## Search among crystals that contain potassium for a crystal with a set Debye temperature

Among 12 crystals that contain potassium, a crystal with a Debye temperature of 241.20 K, within 20.00 K, is sought. Candidates are calculated one after the other with r2SCAN in the unnamed code. For each candidate, the mean nearest-neighbour distance has been determined in earlier calculations. These values are collected in the table below.

```
candidate,mean nearest-neighbour distance (Å)
K2InAgCl6 (Fm-3m),2.762
K2Na3Cl5 (I4/mmm),2.818
K3NaS2O8 (P-3m1),1.804
KPdF3 (cubic perovskite),2.294
KBiO2 (R-3m),2.518
K2AlInTe4 (I-42m),2.916
Cs2Rb3KBr6 (Cmmm),3.572
KI (rock salt),3.546
KSnSb (P6_3mc),3.130
K2O (antifluorite),2.756
KLaSn2O6 (Pmm2),2.183
K2TaBiO6 (Fm-3m),2.171
```

For crystals that contain potassium, it is known from earlier results that a larger mean nearest-neighbour distance mostly goes with a lower Debye temperature. Candidates are chosen with this in mind. A first calculation was made for K2InAgCl6, giving 202.50 K. Since the result was too low, KBiO2 was chosen next for its smaller mean nearest-neighbour distance of 2.518 Å. A value of 315.77 K was obtained. Drawing a straight line through the last two results gives a mean nearest-neighbour distance of about 2.679 Å for the target. Among those left, K2O (2.756 Å) is nearest, and it yielded 295.57 K. The search has been concluded without a match. On the basis of the results obtained so far and the rule used to guide the search, the wanted crystal is expected to have a mean nearest-neighbour distance between 2.756 Å and 2.762 Å, but none of the untried candidates falls in that range. The closest result, 202.50 K, was obtained for K2InAgCl6.